The task was to find which of 8 crystals of space group I4mm had an elastic constant C12 of 210.92 GPa, within 6.00 GPa. The elastic constant C12 was calculated with PET-OMat-S in UPET 0.3.1 for one candidate at a time. The following table gives the mean nearest-neighbour distance of the candidates, which had been calculated earlier.

```
candidate,mean nearest-neighbour distance (Å)
Co3Ni2W2,2.51
Ni6SiTe2,2.47
ZrTi3NbN5,2.12
CaZn3Ga,2.68
VW2Si5Ge,2.59
AlNiPt,2.50
SrZn3Ga,2.75
BaZn3Ga,2.80
```

Since earlier results for crystals of space group I4mm mostly paired a larger mean nearest-neighbour distance with a lower elastic constant C12, this was used to decide which candidate to try. The first calculation was for Co3Ni2W2, and the result was 113.19 GPa. To bring the value up, a candidate with a smaller mean nearest-neighbour distance was needed. The choice was ZrTi3NbN5, at 2.12 Å, and its result was 208.30 GPa. Since this was close enough to 210.92 GPa, this crystal was the one looked for and the search ended after two runs.